The question addressed here is at which biaxial strain in the (001) plane the strain normal to the plane of Si2GeC (P-4m2) reaches -0.855 %, within 0.200 %, and it is answered by LDA calculations in Quantum ESPRESSO. Calculations are available only at -2, -1, +1 and +2 %, so the answer can be given only in terms of these settings.

At +2 %, the initial run produces -1.670 %.
It is established that a crystal that is stretched in a plane usually gets thinner across it. As the value found up to this point is too low, the search continued at +1 %, where the calculation gave -0.747 %.
This lies within the tolerance of the target, and the search therefore ends here.
Interpolation between the calculated points places the setting for exactly -0.855 % at about +1.12 %.